Among 11 crystals of space group P4/nmm, we seek one whose elastic constant C44 is 81.9 GPa within 3.0 GPa, calculating candidates one by one with PET-OMat-S in UPET.

Earlier calculations give the mean nearest-neighbour distance of each candidate, as listed in the table below.

<table>
<tr><th>candidate</th><th>mean nearest-neighbour distance (Å)</th></tr>
<tr><td>SrTiBePb2</td><td>2.861</td></tr>
<tr><td>NaMgAs</td><td>2.799</td></tr>
<tr><td>ZrTiCu</td><td>2.729</td></tr>
<tr><td>LaHS</td><td>2.639</td></tr>
<tr><td>NaAuSe</td><td>2.915</td></tr>
<tr><td>ThPt2Ge2</td><td>2.661</td></tr>
<tr><td>NbSiP</td><td>2.564</td></tr>
<tr><td>NaCuSe</td><td>2.703</td></tr>
<tr><td>ZrNiGe2</td><td>2.590</td></tr>
<tr><td>NaAgSe</td><td>2.877</td></tr>
<tr><td>TaRuN</td><td>2.149</td></tr>
</table>

Which candidate to try is decided with reference to crystals of space group P4/nmm, for which earlier work shows that a larger mean nearest-neighbour distance is mostly accompanied by a lower elastic constant C44. The first candidate is ZrTiCu, whose elastic constant C44 comes out at 39.9 GPa. Being too low, the result points towards a smaller mean nearest-neighbour distance. The choice falls on ZrNiGe2 (2.590 Å), which gives 82.3 GPa. As the value lies within the tolerance of the target, this crystal is the one sought, found after two runs.